**Search among crystals that contain oxygen for a specified elastic constant C33**

Which of 16 crystals that contain oxygen has an elastic constant C33 of 92 GPa, within 9 GPa? To answer this, candidates are calculated one after another using PBE in VASP 6.6.1. The candidates and their formation energy, as obtained in earlier calculations, are tabulated below.

```
candidate,structure,formation energy (eV/atom)
TiO2,P6_222,-3.035
ZrHfPb2O6,R3m,-2.547
Li2SnTeO6,R3,-1.568
TiPbSO2,P4/mmm,-1.732
YBiO4,I4_1/amd,-1.865
Rb2Sn2O5,P4/mmm,-1.445
NaTiAgWO6,R3,-2.079
In2O3,R-3c,-1.558
AlAsO3,R3m,-2.026
Ca2ZrHfO6,P4/mmm,-3.207
ScAlO3,R32,-3.197
ScAlO3,R3c,-3.234
NaNbO3,P4/mbm,-2.534
ScAlO3,R-3,-3.222
LiSbO2,R-3m,-1.268
TaInO2,P-6m2,-1.836
```

In earlier work on crystals that contain oxygen, those with a higher formation energy were mostly found to have a lower elastic constant C33. Candidates are picked with this in mind.

1. The search starts with NaTiAgWO6, which gives 184 GPa.
2. With the value above the target, a candidate with a higher formation energy is needed, and Rb2Sn2O5 (-1.445 eV/atom) gives 94 GPa.

This meets the target of 92 GPa to within tolerance, and the search among the crystals ends.